Our question is simple to state: what biaxial strain in the (0001) plane brings the minimum optical phonon frequency of ZnO (wurtzite) to 85.33 cm⁻¹, to within 2.00 cm⁻¹? Calculations with PBE in SIESTA 5.4.2 will tell us. Runs are available at -2.4, -1.6, -0.8 and 0 % and at no other settings.

Starting at 0 %, the calculation returns 110.08 cm⁻¹. The value from the first run, made at the end of the range, is too high. The remaining settings all lie on one side, so −1.6 % comes next. It yields 86.44 cm⁻¹. This lies within the tolerance, so we are done.